# Finding the pressure that gives HfSn2Pb3O9 (P4/mmm) a wanted mean nearest-neighbour distance

Here we search for the pressure that gives HfSn2Pb3O9 (P4/mmm) a mean nearest-neighbour distance of 2.210 Å, within 0.002 Å, using SevenNet-0 in SevenNet. Only the settings 0, 2.5, 5 and 10 GPa are available for runs.

The first run, at 0 GPa, gives 2.231 Å.

So far the result is too high. We know that pressure usually brings the atoms closer together, so we move to 5 GPa and get 2.209 Å.

That is close enough to 2.210 Å, so we stop.

Between the runs, exactly 2.210 Å would lie at about 4.77 GPa, by interpolation.